# Tuning the in-plane stress of Na2S (antifluorite) by biaxial strain in the (001) plane

For Na2S (antifluorite), we need the biaxial strain in the (001) plane at which its in-plane stress comes to -0.542 GPa within 0.100 GPa. We find it with PBE runs in ABINIT 10.8.3. Only the settings -1.6, -0.8, +0.8 and +1.6 % are available for runs.

Starting at +0.8 %, the calculation yields 0.470 GPa.

The value so far is too high. Since more stretching needs more tensile stress, the next run uses -0.8 %, which gives -0.489 GPa. Since this falls within the tolerance, no further run is needed.